# The strain along [0001] under uniaxial stress at which MgZnO2 (R-3m) reaches a target minimum direct gap

At which strain along [0001] under uniaxial stress does the minimum direct gap of MgZnO2 (R-3m) come to 2.67 eV, within 0.02 eV? We determine this with PBE in VASP 6.6.1. Only the settings -1.2, 0, +1.2 and +2.4 % are open to calculation.

The search begins at 0 %, where the result is 2.72 eV. The result exceeds the target, but one run alone does not indicate the direction. A second run at +2.4 % gives 2.55 eV. A straight line through the last two runs reaches the target at about +0.7 %. The nearest available setting is +1.2 %, and it gives 2.64 eV. No available setting meets the target. The neighbours 0 % and +1.2 % bracket 2.67 eV, yet both miss it by more than the tolerance. +1.2 % comes closest, at 2.64 eV, and linear interpolation places the target near +0.8 %.

The following table summarises all of these runs in the sequence in which they are carried out.

```
strain (%),minimum direct gap (eV)
0,2.72
2.4,2.55
1.2,2.64
```